The task is to find the biaxial strain in the (001) plane at which AlGaCu2O4 (Imm2) has a mean nearest-neighbour distance of 1.885 Å, within 0.002 Å. Calculations with PBEsol in VASP 6.6.1 provide the answer. Only the settings -1, -0.5, 0, +0.5 and +1 % are available for runs.

At 0 %, the first calculation yields 1.873 Å.

So far the result is too low. We know that stretching a crystal usually moves its atoms apart. This tells us which side to search, and the next run uses +1 %, which gives 1.888 Å.

Between 0 % and +1 % the value crosses the target, so +0.5 % comes next. It gives 1.880 Å.

No setting reaches the target of 1.885 Å. The neighbouring settings +0.5 % and +1 % give results on either side of it, but neither lies within the tolerance. The closer one is +1 %, with 1.888 Å. A straight line between the two results crosses the target at about +0.81 %.